Calculations with PBEsol in SIESTA 5.4.2, carried out for one candidate at a time, are used to find which of 9 crystals of space group C222 has a maximum zone-centre phonon frequency without LO shift of 158.53 cm⁻¹ within 2.00 cm⁻¹. The mean atomic mass of each candidate is already known and is listed below.

```json
[
  {"candidate": "AuPdSn8", "mean atomic mass (u)": 125.31},
  {"candidate": "In8AuPd", "mean atomic mass (u)": 122.20},
  {"candidate": "In8AuSb", "mean atomic mass (u)": 123.73},
  {"candidate": "GaInSb2", "mean atomic mass (u)": 107.02},
  {"candidate": "In8AgAu", "mean atomic mass (u)": 122.34},
  {"candidate": "In2SbP", "mean atomic mass (u)": 95.59},
  {"candidate": "In8NiAu", "mean atomic mass (u)": 117.42},
  {"candidate": "InBSb2", "mean atomic mass (u)": 92.29},
  {"candidate": "NiAuSn8", "mean atomic mass (u)": 120.53}
]
```

For crystals of space group C222, previous results show a lower maximum zone-centre phonon frequency without LO shift in most cases where the mean atomic mass is higher. This relation directs the search. The initial calculation, for In8AuSb, yields 147.76 cm⁻¹. The value lies below the target. The search therefore moves to In8AgAu, with a lower mean atomic mass of 122.34 u, and obtains 153.46 cm⁻¹. This is too low, so a crystal with a lower mean atomic mass is taken next: In8AuPd, whose mean atomic mass is 122.20 u. It gives 159.30 cm⁻¹. The calculation for In8AuPd gives 159.30 cm⁻¹, which meets the target of 158.53 cm⁻¹. The search required three runs.